**Screening crystals that contain sulfur for a specified density**

Problem: 17 crystals that contain sulfur are candidates for a density of 2.27 g/cm³, within 0.10 g/cm³. We calculate them one by one with r2SCAN+D3(BJ) in the unnamed plane-wave code.

The candidates, with their known mean atomic mass:

```
candidate	structure	mean atomic mass (u)
Zr2SeS3	Cm	60
WMoSe2S2	Cm	84
V2S5	C2/c	37
Cd3TeS2	I-4m2	88
SiS2	P2_1/c	31
Ti3Te4S2	P1	80
ZrHfS4	P2/m	66
La4S3N2	Pnnm	76
TaVS5	Pmm2	56
LiH3CS3	Pna2_1	15
TiS2	Cm	37
LiCuS	P6_3/mmc	34
ZrHfTi2S8	P-1	52
Al3GaIn4S12	R3	50
TeH2C6S2I2	P-1	40
MoSeS	P3m1	69
VMo3S8	Imm2	50
```

For crystals that contain sulfur, earlier results show that those with a higher mean atomic mass mostly have a higher density, so the choice follows mean atomic mass.

We start with VMo3S8: 4.68 g/cm³. The result is above the target, so we move to a lower mean atomic mass and take SiS2, at 31 u. Result: 2.24 g/cm³. This is the one looked for. It agrees with 2.27 g/cm³ within the tolerance.